This section traces a search for the share of Te replaced by Se at which the density of CdTe (zinc blende) equals 5.60 g/cm³, within 0.01 g/cm³, based on revPBE+D3(BJ) calculations performed in CP2K. No settings other than 0, 25, 50, 75 and 100 % were considered in the runs.

We begin at 25 %, where the calculation yields 5.80 g/cm³. Being above the target, this result calls for a second run to fix the direction. At 75 %, the value is 5.68 g/cm³. The last step went in the right direction but not far enough, so the next run goes further, to 100 %. It gives 5.60 g/cm³. The target is reached at 100 %, where the value is 5.60 g/cm³.